### Adjusting the biaxial strain in the (11-20) plane to set the strain normal to the plane of Tl8Te2SeC4S (R3m)

This section describes a search: at which biaxial strain in the (11-20) plane does the strain normal to the plane of Tl8Te2SeC4S (R3m) come to 0.8 %, within 0.2 %? The calculations were done with r2SCAN, using the unnamed plane-wave code. We can run the calculation at -2, -1, +1 and +2 %, and at no other setting.

At +2 %, the first calculation gives -1.4 %. The result so far is too low, and a crystal that is stretched in a plane usually gets thinner across it. On that basis the search continues with +1 %, which returns -0.8 %.

A straight line through the last two runs reaches the target at about -1.7 %. The nearest available setting is -2 %, which gives 1.6 %. Following a straight line through the last two runs leads to roughly -1.0 %. The closest available setting, -1 %, yields 0.8 %. This meets the target of 0.8 % within the tolerance, so no further runs are needed.